From a set of 16 crystals that contain copper, a crystal with a minimum direct gap of 2.239 eV, within 0.070 eV, is to be found. For this, HSEsol calculations in VASP are carried out on one candidate after another. The crystal structures had been relaxed with PBE beforehand.

The following table lists the candidates with their previously known mean atomic mass.

| candidate | mean atomic mass (u) |
|---|---|
| CuAgBr2 (R3m) | 82.81 |
| Cu2ICl (Pmc2_1) | 72.36 |
| SrLuCuS3 (Cmcm) | 70.39 |
| KZrCuS3 (Cmcm) | 48.34 |
| SrCu2SnSe4 (Ama2) | 81.16 |
| CuRhO2 (R-3m) | 49.61 |
| ScInCu2O4 (P-3m1) | 43.86 |
| Cu3TeS3Cl (R3m) | 56.23 |
| GaCuSe2 (I-42d) | 72.80 |
| CuCl (zinc blende) | 49.50 |
| MgCuP (Pnma) | 39.61 |
| CsRbHf2Cu2N4 (I-42m) | 75.85 |
| CuAgCl2 (P3m1) | 60.58 |
| Ba4Cu2Se3O3 (Cm) | 80.11 |
| GaCuTeS (I2_12_12_1) | 73.23 |
| CuAuHgI4 (P222) | 138.39 |

For crystals that contain copper, the minimum direct gap is mostly smaller where the mean atomic mass is higher, according to earlier results. This relation informs the selection.

The first crystal taken up is CuAgBr2, and its minimum direct gap is found to be 1.895 eV. To bring the result up, a candidate with a lower mean atomic mass is needed. The next calculation is for Cu2ICl, with a mean atomic mass of 72.36 u, and gives 2.271 eV. The result matches the target of 2.239 eV within the tolerance, so this crystal is the one sought, found after two runs.